Finding the pressure that gives Zn3P2 (Ia-3) a chosen mean nearest-neighbour distance

For Zn3P2 (Ia-3), the goal is a mean nearest-neighbour distance of 2.319 Å, with a tolerance of 0.006 Å. The setting to vary is the pressure, and each run is an r2SCAN calculation in VASP. The available runs cover 0, 5, 10, 15 and 20 GPa and nothing in between.

Starting from 0 GPa, the calculation gives 2.356 Å. So far the result is too high, and pressure usually brings the atoms closer together. That points the search toward 5 GPa, where the value becomes 2.319 Å. With the target reached within the tolerance, no further runs are needed. In total the search took two runs.